Which of 12 crystals that contain silver has a bulk modulus of 39 GPa, within 3 GPa? The bulk modulus is calculated for one candidate at a time, with PET-OMat-S+D3(BJ) in UPET.

Values of the formation energy from earlier calculations are given below for all candidates.

```
candidate	formation energy (eV/atom)
Ag2BiPS4 (C2/m)	-0.163
AgSi2P3 (Imm2)	-0.110
YAgTeSe (R3m)	-1.021
NaIn2AgSe4 (Pc)	-0.562
TlAgHg2Te4 (I-42m)	-0.061
LuAgTeSe (R3m)	-0.966
KAgBr2 (P4/mmm)	-1.157
Al2CuAgTe4 (I-42m)	-0.242
ScAgI4 (P2/m)	-1.173
LaAgSe2 (P2_12_12_1)	-1.265
LiAgB2S4 (I-4)	-0.643
ScAgCl4 (P2/m)	-1.778
```

Earlier results for crystals that contain silver show that those with a higher formation energy mostly have a higher bulk modulus. This was used to guide the choice of candidates.

First, ScAgI4 is calculated, giving a bulk modulus of 18 GPa.

A crystal with a higher formation energy is required, as the last value is too low. NaIn2AgSe4, whose formation energy is −0.562 eV/atom, yields 39 GPa.

The target of 39 GPa is matched within the tolerance by this crystal, and the search was closed after two runs.